Tuning the density of SnSiO4 (P2) by share of Si replaced by Ge

This search finds the share of Si replaced by Ge that brings the density of SnSiO4 (P2) to 4.303 g/cm³, with a tolerance of 0.030 g/cm³. All runs were done with PBE in VASP 6.6.1. Only the settings 0, 33.3, 66.7 and 100 % can be used here, so any value in between has to be judged from these runs.

A first calculation at 0 % returns 3.679 g/cm³. Starting from an extreme setting, the first result was too low. Settings on that side are exhausted by definition, so we move inward to 66.7 %. The result there is 4.091 g/cm³. The last step went the right way but not far enough. Going further, to 100 %, gives 4.323 g/cm³. That meets the target within the tolerance, which ends the search after three runs.